Search over strain along [111] under uniaxial stress for a specified uniaxial stress of TaC (rock salt)

The task is to find the strain along [111] under uniaxial stress at which the uniaxial stress of TaC (rock salt) reaches -8.5 GPa, to within 0.8 GPa. Calculations with PBE in GPAW 26.7.0 are used to answer it. Runs are limited to -2, -1, +1 and +2 %, and no intermediate settings are available.

We began at +1 %, which gives 4.1 GPa. Because more stretching needs more tensile stress, a value that is too high points towards -2 %. That setting is run next and yields -8.6 GPa. This is within tolerance of the target, so the search ends after two runs.